### Which thickness of a film with (110) faces gives the wanted surface energy for CdGeAs2 (I-42d)

I look for the thickness of a film with (110) faces that gives CdGeAs2 (I-42d) a surface energy of 0.676 J/m², within 0.002 J/m². Method: LDA, run in CP2K. I can only run the calculation at 4.2, 8.4, 12.6 and 16.8 Å.

The first run, at 16.8 Å, gives 0.690 J/m². I started at one end of the available settings and the value was too high. Every remaining setting lies on one side. With 12.6 Å the value is 0.680 J/m². Right way, too small a step. I try 8.4 Å, which gives 0.675 J/m². That is within the tolerance, so I stop here.